Choosing among tin vacancies in crystals that contain oxygen by defect formation energy

We search 8 tin vacancies in crystals that contain oxygen for a defect formation energy of 7.2 eV, with a tolerance of 0.2 eV, calculating one candidate at a time with SevenNet-0+D3(BJ) in SevenNet 0.13.0. The table below lists the outward shift of the neighbours of every candidate, taken from earlier calculations.

```
candidate  crystal structure                                                                 defect  mean outward shift of neighbours (Å)
SiGeSn2O8               Cmm2                             Sn vacancy (site 1 of 2), cell of 23 atoms                                  0.05
ZnSnO3                   R32                                           Sn vacancy, cell of 39 atoms                                  0.16
HfSnO4                    Cm                             Sn vacancy (site 2 of 2), cell of 35 atoms                                  0.04
SnSiO4                  Cmmm  Sn vacancy, +1.5% biaxial strain in the (001) plane, cell of 23 atoms                                  0.11
SnO2                    Pbca                                           Sn vacancy, cell of 47 atoms                                  0.01
BaSn2PbO6               Amm2                                           Sn vacancy, cell of 29 atoms                                  0.19
MgSn3O4               P2_1/m                             Sn vacancy (site 3 of 3), cell of 31 atoms                                  0.22
GeSn3O8                 Cmmm                             Sn vacancy (site 2 of 2), cell of 23 atoms                                  0.07
```

Previous work on tin vacancies in crystals that contain oxygen shows that a larger outward shift of the neighbours mostly comes with a lower defect formation energy, which gives us a sensible order in which to try the candidates.

Our first candidate, the Sn vacancy in GeSn3O8, gives 11.9 eV. The result is above the target, so we move to a crystal with a larger outward shift of the neighbours. We choose the Sn vacancy in BaSn2PbO6 (0.19 Å), which gives 7.3 eV. As this falls within the tolerance, the search ends with this crystal, after two runs in total.